Which shear strain between [11-20] and [0001] gives PtS2 (CdI2 type) a mean nearest-neighbour distance of 2.379 Å, to within 0.001 Å? Calculations with r2SCAN+D3(BJ) in the unnamed code are used to find out. Consider only 0, +2.25, +4.5 and +6.75 %, since runs at any other setting are not possible here.

We begin at 0 % and obtain 2.387 Å. At the outermost setting the value is too high. The remaining candidates all lie on one side, and the next is +4.5 %. This run gives 2.382 Å.

The line through the two most recent results meets the target at roughly +7.2 %. Rounded to an available setting, this is +6.75 %, giving 2.379 Å. The target is met at +6.75 %, where the calculation gives 2.379 Å. This required three runs.